**Screening of crystals of space group P-3m1 for a specified volume per atom**

Which of 10 crystals of space group P-3m1 has a volume per atom of 12.9 Å³, within 0.8 Å³? Candidates are calculated one by one, using r2SCAN+rVV10 in the unnamed code.

The following table gives the known mean atomic mass for every candidate.

```
candidate	mean atomic mass (u)
In2CdSnO4	65.6
GaInCu2O4	47.0
SnPb2Te2Se	144.5
K2PtC2	59.5
Sr3MgNb2O9	41.1
Sc2Ge2Te5	97.0
GeBi4Te7	150.1
InBP2	46.9
Ga2Fe2Se5	71.8
Ga2Fe2O5	36.8
```

Earlier results for crystals of space group P-3m1 show that those with a higher mean atomic mass mostly have a larger volume per atom. This guides the choice of candidates.

Ga2Fe2O5 was calculated first and gives 10.8 Å³.

The value falls short of the target. We therefore moved to GaInCu2O4, whose mean atomic mass is higher at 47.0 u, and obtained 12.1 Å³.

That identifies the crystal sought. The search is complete after two runs.